Using PBE in VASP, the shear modulus is calculated candidate by candidate until one of the 12 crystals that contain indium comes within 4.0 GPa of 51.8 GPa.

The table below lists the volume per atom of each candidate, taken from earlier calculations.

\begin{tabular}{lrr}
\hline
candidate & structure & volume per atom (Å³) \\
\hline
YSc2InN4 & Cmmm & 12.8 \\
In3I2Br & P-6m2 & 41.6 \\
ScAlInN3 & P-3m1 & 11.0 \\
Li2AlIn & Heusler & 17.5 \\
InP & zinc blende & 26.4 \\
GaInSbAs & Pmm2 & 29.8 \\
ScInNi2 & Heusler & 15.5 \\
AlGaIn2As4 & P-42m & 26.5 \\
ScAl2InN4 & I-4 & 12.8 \\
ScGaInN3 & P-3m1 & 11.4 \\
Sc2GaInN4 & I4/mmm & 11.6 \\
Al3Ga2InP6 & Cm & 21.7 \\
\hline
\end{tabular}

Within crystals that contain indium, earlier results point to a lower shear modulus for those with a larger volume per atom, in most cases. This serves as a guide in the search. First in line is Li2AlIn, with a shear modulus of 20.7 GPa. The result falls short of the target. Moving to a smaller volume per atom, the next candidate is ScAlInN3 (11.0 Å³), which gives 123.8 GPa. Following a straight line through the previous two results, a volume per atom of about 15.5 Å³ should hit the target. The candidate nearest to that is ScInNi2 (15.5 Å³), giving 52.4 GPa. The search ends here, since this crystal meets the target of 51.8 GPa.